For SiO2 (I-42d), the aim is to find the biaxial strain in the (001) plane at which the strain normal to the plane becomes 0.52 %, within 0.10 %. This was done with PET-OMAD-S, using UPET 0.3.1. Keep in mind that we can run it at -3, -1.5, +1.5 and +3 %, and at no other setting.

The first run was at +1.5 %, with a result of -0.50 %.

Up to now the value is too low. It is known that a crystal that is stretched in a plane usually gets thinner across it. Following that, the search moves on to -3 %, where the result is 1.11 %.

A linear estimate from the last two runs gives about -1.4 %. The next run was therefore at -1.5 %, the nearest available setting, with a result of 0.57 %.

That meets the target within the tolerance, so there was no need to go further. In all, the search used three runs.